Using G0W0@PBE in ABINIT, runs at several settings of biaxial strain in the (0001) plane are made until the band gap of ZnSiN2 (P3m1) lies within 0.03 eV of 1.42 eV. All structures come from an earlier relaxation with PBEsol, a different method. Only the following settings are available: 0, +1.2, +2.4 and +3.6 %.

Starting at 0 %, the result is 1.75 eV.

Result of the first run: too high, at an extreme setting. That leaves the settings on one side only. Next: +2.4 %, which gives 1.40 eV.

Since this lies within the tolerance of the target value, no further runs are needed.